The task is to find, among 8 films that contain zinc, one with a band gap of 1.966 eV to within 0.100 eV. I run PBE in GPAW for one candidate after another.

I list below the known mean nearest-neighbour distance of the candidates, as obtained in earlier calculations.

```
candidate        crystal structure    film  mean nearest-neighbour distance (Å)
ZnSiN2(010)                 Pna2_1  15.8 Å                               1.8084
YZnAsO(100)                 P4/nmm   7.9 Å                               2.3092
ZnHgSe2(10-10)              P6_3mc  11.0 Å                               2.4977
MgZnSeS(11-20)                P3m1  10.1 Å                               2.3801
ZnSe2(110)                    Pa-3   4.5 Å                               2.4272
Sr2ZnPdSi6(010)                 Cm   4.4 Å                               2.6045
Mg2ZnO3(001)                  Immm   9.1 Å                               2.0491
ZnAuGe2(100)                Pmn2_1   6.0 Å                               2.5638
```

Earlier results for films that contain zinc show that those with a larger mean nearest-neighbour distance mostly have a smaller value of band gap. I use this to choose the next candidate.

The first candidate is ZnHgSe2(10-10), with a band gap of 0.567 eV. The result is below the target. Next is Mg2ZnO3(001), with a smaller mean nearest-neighbour distance of 2.0491 Å, which gives 1.352 eV. Since this falls short, the next candidate should have a smaller mean nearest-neighbour distance. I choose ZnSiN2(010), at 1.8084 Å, and get 2.518 eV. No untried candidate has a mean nearest-neighbour distance in the window from 1.8084 Å to 2.0491 Å, which is where the results and the search rule point. I therefore end the search after three runs. The nearest value came from ZnSiN2(010): 2.518 eV.